This section searches for the strain along [001] under uniaxial stress that brings the transverse strain of CsPbF3 (cubic perovskite) to -0.186 %, within 0.020 %. All runs use PBEsol in GPAW. We can only run the calculations at -1, -0.5, +0.5 and +1 %.

At -1 %, our first run yields 0.186 %. So far the result is too high. We know that a crystal that is stretched in one direction usually shrinks across it. This points to +0.5 %, which yields -0.087 %. A straight line through the last two runs reaches the target at about +1.04 %. The nearest available setting is +1 %, which gives -0.175 %. The search stops here, with three runs in total, because this value matches -0.186 % closely enough.